This section determines the strain along [010] under uniaxial stress at which WAs2 (C2/m) attains a maximum zone-centre phonon frequency without LO shift of 291.5 cm⁻¹, within 0.6 cm⁻¹, using PET-OMat-S calculations carried out in UPET 0.3.1. Calculations are available at 0, +1, +2 and +3 % and at no other settings.

The search opens with a run at 0 %, which gives 296.2 cm⁻¹.

Too high a value from the first run, made at the end of the available range, leaves only one direction open. The next run therefore uses +1 % and gives 291.3 cm⁻¹.

With this result inside the tolerance, the search stops here, having taken two runs.

By interpolation between the runs, a value of exactly 291.5 cm⁻¹ lies at about +0.96 %.